We used VASP with HSE06+D3 to work out which share of S replaced by Se gave P2S3 (P2_1/c) a mean nearest-neighbour distance of 2.273 Å, allowing 0.008 Å either way. Only the settings 0, 16.7, 50, 91.7 and 100 % are admissible for the calculations.

Our first try was at 50 %, which came out at 2.161 Å.
Since the result was too low and one run said nothing about the direction, the next run went at 16.7 %. It came out at 2.127 Å.
That was the wrong way. The next run was at 91.7 %, on the opposite side, and came out at 2.246 Å.
Since the last step had not gone far enough, we went on past it to 100 %. That gave 2.269 Å.
So 100 % did it, with 2.269 Å.